### Tuning the density of Sb2Te3 (R-3m) by pressure

The task is to find the pressure at which Sb2Te3 (R-3m) has a density of 7.07 g/cm³, within 0.04 g/cm³. The runs use PBE+D3(BJ) in GPAW. The calculations can be done at 0, 1.5, 3 and 6 GPa and at no other setting.

Start at 1.5 GPa. Result: 6.88 g/cm³. Because pressure raises the density and the current value is too low, the next setting to try is 6 GPa. This yields 7.42 g/cm³. The last two runs define a straight line. It hits the target near 3.1 GPa. The run at 3 GPa, the nearest setting, gives 7.07 g/cm³. This lies within the tolerance. The search ends.